## Screening of crystals that contain gallium for a prescribed band gap

This search determines which of 9 crystals that contain gallium reaches a band gap of 0.5 eV within 0.1 eV. The band gap is obtained with PBE in Quantum ESPRESSO 7.5, for one candidate per run.

Table: volume per atom of each candidate, taken from earlier calculations.

```
candidate,volume per atom (Å³)
Ga4AsP3 (P-43m),21.584
AlGaS3 (R32),18.141
LiGaO2 (R-3m),9.161
AlGa7N8 (F-43m),11.623
AlGaBSb3 (C222_1),25.519
GaBi (zinc blende),33.585
Ga4In2Sb3As2P (Pm),28.161
GaBPN (P3m1),12.020
CaGa5 (F-43m),20.603
```

The choice is guided by earlier results for crystals that contain gallium: in these, the band gap is mostly smaller where the volume per atom is larger.

The search begins with Ga4AsP3, which gives 1.2 eV. To lower the result, AlGaBSb3 is chosen, whose volume per atom is larger (25.519 Å³). Its value is 0.5 eV. This crystal is the one sought, and the search ends.